We look for the biaxial strain in the (0001) plane that brings the Fermi velocity of HfMoN2 (P-3m1) to 3.94 ×10⁵ m/s, allowing a deviation of 0.01 ×10⁵ m/s. Each run uses LDA in GPAW. Only the settings -1, 0, +1 and +2 % are available for the runs, so the answer has to be one of these.

The search begins with a run at 0 %, which gives 3.90 ×10⁵ m/s.
This is too low, and a single run does not show which way to go, so a second run is made at +2 %. It gives 3.73 ×10⁵ m/s.
The last step went the wrong way, so the next run is at -1 %, on the other side. It gives 3.94 ×10⁵ m/s.
No more runs are needed, since this result is within the tolerance of the target.